# Finding the biaxial strain in the (0001) plane that gives MgCd2O3 (P-3m1) the wanted density

At what biaxial strain in the (0001) plane does the density of MgCd2O3 (P-3m1) come to 6.62 g/cm³, within 0.02 g/cm³? This is settled by calculations with MACE 0.3.16 using MACE-MPA-0. Because runs can be performed only at -2, -1, 0, +1 and +2 %, the discussion that follows is confined to these settings.

The opening run is made at 0 % and returns 6.71 g/cm³.

The result so far was too high, and since stretching a crystal usually lowers its density, the next run used +2 %, which gave 6.55 g/cm³.

Drawing a straight line through the last two points suggests roughly +1.1 %, so the run is made at the nearest setting, +1 %, which yields 6.63 g/cm³.

The search is complete after three runs: +1 % gives 6.63 g/cm³, which meets the target.

All of the runs mentioned in this section appear in the table below, listed in the order they were performed.

| strain (%) | density (g/cm³) |
|---|---|
| 0 | 6.71 |
| 2 | 6.55 |
| 1 | 6.63 |